To find which of 11 crystals of space group Pm-3n has a longitudinal speed of sound of 5.0 km/s within 0.1 km/s, calculations with PET-OMat-S in UPET were carried out candidate by candidate.

Known values of mean atomic mass for the candidates are given in the table.

| candidate | mean atomic mass (u) |
|---|---|
| Nb3Ir | 117.73 |
| Nb3Ge | 87.84 |
| Ta3Ga | 153.14 |
| Nb3Sb | 100.12 |
| Mn3Ge | 59.36 |
| Mo3Ge | 90.12 |
| MoGe3 | 78.46 |
| AlMo3 | 78.71 |
| CoMo3 | 86.70 |
| Nb3Si | 76.70 |
| Hf3Ge | 152.03 |

For crystals of space group Pm-3n, earlier results indicate that the longitudinal speed of sound is mostly lower where the mean atomic mass is higher. This was taken into account when the candidates were chosen.

The calculation for Hf3Ge, taken first, gave 3.6 km/s.

This result is too low, so a candidate with a lower mean atomic mass was taken next: Nb3Sb, with a mean atomic mass of 100.12 u. It gave 5.0 km/s.

The result matches the target of 5.0 km/s, and the search among the crystals was ended.